### A crystal with a chosen minimum direct gap among crystals that contain cadmium

Among 15 crystals that contain cadmium, the task is to find one with a minimum direct gap of 0.854 eV, within 0.100 eV. Candidates were run with r2SCAN in VASP, one by one. The geometries used here come from an earlier relaxation with PBEsol, not with the method that produced the tabulated values. The table below gives the mean atomic mass of each candidate, which is known beforehand.

| candidate | structure | mean atomic mass (u) |
|---|---|---|
| Mg2CdO3 | Immm | 34.8 |
| CdAs | Pbca | 93.7 |
| CdSnSbP | R3m | 96.0 |
| MgCd3Se2S2 | Amm2 | 72.9 |
| ScInCdO4 | R3m | 48.0 |
| CdSO4 | Cmcm | 34.7 |
| Mg2ZnCdTe4 | Cm | 92.1 |
| Mg2ZnCdO4 | Pmm2 | 36.3 |
| V2CdO6 | C2/m | 34.5 |
| Zn3CdSe4 | P3m1 | 78.1 |
| ZnCd2SeS2 | P3m1 | 72.2 |
| CdTeO4 | Pmn2_1 | 50.7 |
| CaMg2CdS4 | Cm | 41.2 |
| Zn3CdSeS3 | R3m | 60.5 |
| Zn3Cd3SeS5 | P3m1 | 64.4 |

Within crystals that contain cadmium, the mean atomic mass and the minimum direct gap have mostly moved in opposite directions in earlier results: a higher mean atomic mass, a smaller minimum direct gap. That helps decide where to look.

A first calculation for MgCd3Se2S2 yields a minimum direct gap of 1.688 eV. Since the value is too high, the next candidate should have a higher mean atomic mass. That is Mg2ZnCdTe4, at 92.1 u, and it yields 1.998 eV. Contrary to the rule of thumb, Mg2ZnCdTe4 took the value further from the target. The mean atomic mass is evidently not the only factor, so the search carries on. Since the value is too high, the next candidate should have a higher mean atomic mass. That is CdSnSbP, at 96.0 u, and it yields 0.287 eV. A straight line through the last two results puts the target at a mean atomic mass of about 94.7 u. Of the crystals left, CdAs comes nearest (93.7 u), and it gives 0.826 eV. This crystal is the one we were looking for, so the search stops here.